Using LDA in GPAW 26.7.0, we calculate the minimum optical phonon frequency of 13 crystals that contain cobalt one after the other until one of them comes within 7 cm⁻¹ of 108 cm⁻¹.

Earlier calculations provide the mean nearest-neighbour distance of every candidate, as summarized in the following table.

| candidate | structure | mean nearest-neighbour distance (Å) |
|---|---|---|
| Co4Si3Ge | R3 | 2.298 |
| HfCo2 | cubic Laves | 2.509 |
| Fe2CoGe | F-43m | 2.415 |
| CoSb | NiAs type | 2.526 |
| Al2Co | I4/mmm | 2.461 |
| CoBi | NiAs type | 2.610 |
| Co2P | antifluorite | 2.195 |
| Al2CoCu | P4/mmm | 2.454 |
| TiCo2Sn | Heusler | 2.571 |
| ZrCoP | half-Heusler | 2.422 |
| TiCoBi | half-Heusler | 2.549 |
| Al2Co | antifluorite | 2.408 |
| CoNiSi2 | P4/mmm | 2.378 |

In crystals that contain cobalt, as earlier results show, the minimum optical phonon frequency mostly decreases as the mean nearest-neighbour distance becomes larger. This served as our guide in the search.

First we calculate TiCo2Sn and obtain 185 cm⁻¹.

The result is above the target. We therefore pick CoBi, whose mean nearest-neighbour distance is larger at 2.610 Å, and obtain 112 cm⁻¹.

That matches the target of 108 cm⁻¹, and the search stops after two runs.